Search for a target Drude plasma energy among crystals that contain hafnium

A crystal with a Drude plasma energy of 5.97 eV within 0.20 eV is sought among 13 crystals that contain hafnium. The calculations, performed one candidate at a time, employ r2SCAN in the unnamed plane-wave code. Previously calculated values of the volume per atom are available for all candidates and are reported in the table that follows.

```
candidate  structure  volume per atom (Å³)
HfNiGe        P6_3mc                15.500
HfTiC2          R-3m                11.335
Hf3C2N         P-3m1                12.222
HfMoSi          P3m1                17.736
HfTaWC3         Imm2                11.208
Hf2Au         I4/mmm                20.297
Hf2PC            R3m                19.390
HfMoSi          Ima2                16.291
Hf2InC           R3m                17.614
ScHfN2          R-3m                11.467
HfTiSnN3        I4mm                11.706
Hf2TiCN2       P-3m1                11.224
ZrHfN2         P-6m2                11.835
```

Within crystals that contain hafnium, a larger volume per atom has mostly been found together with a lower Drude plasma energy in previous results, and this observation informs which candidate is examined next.

The first candidate is Hf2InC, with a calculated Drude plasma energy of 3.99 eV. With the result too low, Hf3C2N is selected for its smaller volume per atom (12.222 Å³). Its calculated value is 5.47 eV. The value lies below the target. The next candidate, HfTaWC3, has a smaller volume per atom of 11.208 Å³ and gives 6.41 eV. Drawing a straight line through the last two points, the target corresponds to a volume per atom near 11.683 Å³. Of those left, HfTiSnN3 is closest at 11.706 Å³, and its result is 5.89 eV. With this result, the desired crystal has been found after four runs in total.